A target minimum optical phonon frequency among crystals of space group I4/mmm that contain nitrogen

Among 8 crystals of space group I4/mmm that contain nitrogen, which one has a minimum optical phonon frequency of 116.35 cm⁻¹? The tolerance is 3.00 cm⁻¹. Candidates are calculated one after another with PBE in VASP 6.6.1.

Earlier calculations provide one bulk modulus per candidate. The table lists these values.

| candidate | bulk modulus (GPa) |
|---|---|
| Sc2InN3 | 186.00 |
| HfTi2CN2 | 256.73 |
| Zr3CN2 | 240.12 |
| Zr2HfN3 | 255.43 |
| Y2Sc3N5 | 174.79 |
| Sc4InN5 | 189.16 |
| HfTi2N3 | 262.22 |
| Y2Sc2InN5 | 165.61 |

Earlier results indicate a rule for crystals of space group I4/mmm that contain nitrogen. Those with a higher bulk modulus mostly show a higher minimum optical phonon frequency. The search relies on this rule.

The search begins with Zr3CN2, which gives a minimum optical phonon frequency of 171.36 cm⁻¹. The result exceeds the target. So we choose Y2Sc3N5, whose bulk modulus is lower at 174.79 GPa. Its result is 54.99 cm⁻¹. This is too low. A crystal with a higher bulk modulus is next: Sc4InN5, with 189.16 GPa. It gives 110.26 cm⁻¹. The search ends here without a match. The results so far and the search rule place the wanted crystal at a bulk modulus between 189.16 GPa and 240.12 GPa. None of the untried candidates has a bulk modulus in that range. The closest result was that of Sc4InN5, at 110.26 cm⁻¹.